### Locating the biaxial strain in the (110) plane that gives CdTe (rock salt) a chosen density

Target: a density of 7.036 g/cm³ for CdTe (rock salt), within 0.010 g/cm³. The setting varied is biaxial strain in the (110) plane, and each run uses SCAN in VASP. The choice of setting is confined to -1.5, -0.75, 0, +0.75 and +1.5 %.

Starting at 0 % gives 7.154 g/cm³.

With the result too high and given that stretching a crystal usually lowers its density, the search moves to +1.5 %: 7.041 g/cm³. The result is close enough to the target, and no further runs are needed.